Screening crystals of space group I-4 that contain nitrogen by formation energy

One at a time, candidates from 9 crystals of space group I-4 that contain nitrogen are calculated with PBE in the unnamed code until one shows a formation energy of 0.36 eV/atom, within 0.04 eV/atom.

The mean atomic mass of each candidate is already known and is listed below.

```
candidate  mean atomic mass (u)
SiGe5N8                    35.9
GeSn5N8                    55.6
AlIn2BN4                   40.4
AlGaIn2N4                  47.8
Mg2SiSnN4                  31.4
HfSi5N8                    30.8
ZrSi5N8                    24.6
Si5GeN8                    23.2
AlIn2SbN4                  54.3
```

Since earlier results for crystals of space group I-4 that contain nitrogen mostly pair a higher mean atomic mass with a higher formation energy, the candidates are chosen accordingly.

AlGaIn2N4 is taken first, with a result of -0.36 eV/atom. The value falls short of the target, so the search moves to a higher mean atomic mass, taking GeSn5N8 (55.6 u). Its result is 0.34 eV/atom. It is thus the crystal that was looked for.